### Searching films with (100) faces for a wanted ionisation energy

Here is how I searched 14 films with (100) faces for an ionisation energy of 6.9 eV, within 0.2 eV. The runs used r2SCAN in VASP 6.6.1, one candidate at a time.

The table lists the mean nearest-neighbour distance of every candidate. These values come from earlier calculations.

| candidate | crystal structure | film | mean nearest-neighbour distance (Å) |
|---|---|---|---|
| Al2AsP(100) | Pmn2_1 | 7.9 Å | 2.3488 |
| HfSnO4(100) | Cmmm | 10.1 Å | 2.0156 |
| BSbO4(100) | I-4 | 7.2 Å | 1.5190 |
| YSc2In3N6(100) | C2/m | 13.9 Å | 2.2784 |
| Cd5Se2S3(100) | I-4m2 | 6.3 Å | 2.5311 |
| SiGeO4(100) | Cmmm | 15.2 Å | 1.7775 |
| Ga3In2Sb5(100) | Imm2 | 8.9 Å | 2.6850 |
| In5As4P(100) | I-4m2 | 4.3 Å | 2.5629 |
| AlGaInN3(100) | P2_1 | 9.8 Å | 1.9054 |
| GeO2(100) | Pbcn | 4.3 Å | 1.7624 |
| Cd5Te4Se(100) | I-4m2 | 6.8 Å | 2.7439 |
| GeSnO4(100) | I-4m2 | 7.8 Å | 1.8849 |
| CdHg4Te5(100) | I-4m2 | 9.2 Å | 2.7807 |
| La2BiN(100) | P4/nmm | 4.8 Å | 2.4820 |

Earlier results help here. For films with (100) faces, those with a larger mean nearest-neighbour distance mostly show a lower ionisation energy. So the mean nearest-neighbour distance guides the search.

1. First up was La2BiN(100). The result was 3.2 eV.
2. The value was too low, so the next candidate needed a smaller mean nearest-neighbour distance. BSbO4(100) has 1.5190 Å. Its result was 6.9 eV.

This one fits, so I stopped here.